There are 12 candidates, all crystals that contain aluminium. The goal is a bulk modulus of 54.6 GPa, with a tolerance of 1.0 GPa. Calculations use LAK in VASP, one crystal at a time. The formation energy of every candidate is known from earlier calculations. It is listed below.

| candidate | formation energy (eV/atom) |
|---|---|
| Al4AsP3 (P-43m) | -0.7111 |
| AlNi (CsCl type) | -0.6154 |
| Al3As2P (I-4m2) | -0.6362 |
| Al3Sb2As (P3m1) | -0.3143 |
| Al4SbAs3 (P-43m) | -0.4644 |
| AlInAs2 (P-4m2) | -0.5012 |
| AlP (zinc blende) | -0.7622 |
| AlP (wurtzite) | -0.7533 |
| AlSb (zinc blende) | -0.2470 |
| Al4Sb3As (P-43m) | -0.3001 |
| Al4As3P (P-43m) | -0.6237 |
| Al3Pb (Cu3Au type) | 0.4987 |

Among crystals that contain aluminium, a higher formation energy mostly goes with a lower bulk modulus. Earlier results show this. The choice of candidate follows it. The search starts with AlNi. The result is 179.3 GPa. The result exceeds the target. So the search moves to a higher formation energy, picking Al3Pb (0.4987 eV/atom). The result is 53.9 GPa. This is the crystal sought. The search ends after two runs.